The volume per atom of Cu (fcc) as a function of biaxial strain in the (001) plane, and where it hits the target

At which biaxial strain in the (001) plane does the volume per atom of Cu (fcc) reach 11.198 Å³, within 0.009 Å³? We answer this with PBEsol calculations in the unnamed plane-wave code. The settings available for the runs are -2.4, -1.6, -0.8 and 0 %, and no others.

First setting: -2.4 %. Result: 11.134 Å³. So far the result is too low. We know that stretching a crystal usually gives it more volume, so the next run uses -1.6 %. It gives 11.199 Å³. This is within the tolerance, so the search ends here.